### Searching crystals of two elements for a wanted density

The task is to find, among 9 crystals of two elements, a crystal whose density is 6.27 g/cm³ to within 0.20 g/cm³. The density is computed with PBEsol+D3(BJ) in GPAW, one crystal after another. As a guide we use the mean atomic mass, known for all candidates and listed below.

\begin{tabular}{lr}
\hline
candidate & mean atomic mass (u) \\
\hline
Mo3Si (Pm-3n) & 78.98 \\
MgO2 (R-3m) & 18.77 \\
NbRh (P4/mmm) & 97.91 \\
LiH (rock salt) & 3.97 \\
ZrC (NiAs type) & 51.62 \\
CuO (P4/mmm) & 39.77 \\
AgCl (rock salt) & 71.66 \\
PbF2 (fluorite) & 81.73 \\
CsI (CsCl type) & 129.91 \\
\hline
\end{tabular}

Earlier results for crystals of two elements show that those with a higher mean atomic mass mostly have a higher density. We use this to decide which candidate to try next.

For NbRh, the first crystal we calculate, the density is 10.93 g/cm³. That is too high, so the next candidate has a lower mean atomic mass: CuO, with 39.77 u. It gives 6.18 g/cm³. The search ends here, since this is the crystal we wanted.